The task is to tune the biaxial strain in the (100) plane for HfPtS4 (P2/m) until its density is 6.93 g/cm³, give or take 0.01 g/cm³. Each run is a PBE+D3(BJ) calculation in GPAW. The setting is limited to a fixed set. It can take -1, 0, +1 and +2 %, and nothing in between.

The first run is at 0 %. It gives 7.01 g/cm³.

We try +1 % next, because the value is too high and stretching a crystal usually lowers its density. The run gives 6.93 g/cm³.

This is within the tolerance. The search ends after two runs.